**Finding the pressure at which TaWMo2C4 (P3m1) reaches a target mean nearest-neighbour distance**

The question: at which pressure does the mean nearest-neighbour distance of TaWMo2C4 (P3m1) reach 2.1913 Å, within 0.0006 Å? We answer it with r2SCAN calculations in VASP 6.6.1. Only 0, 1.5, 3 and 4.5 GPa can be used as settings.

At 0 GPa, the first run gives 2.1989 Å. The value so far is too high. Since pressure usually brings the atoms closer together, the next setting is 3 GPa. It gives 2.1931 Å. The linear estimate from the last two runs is about 3.9 GPa. We take 4.5 GPa, the closest available setting. The result is 2.1903 Å. Result: no setting works. 3 GPa and 4.5 GPa sit next to each other and bracket 2.1913 Å. Neither is close enough. The nearest is 4.5 GPa at 2.1903 Å. Interpolating linearly between them gives about 4.0 GPa.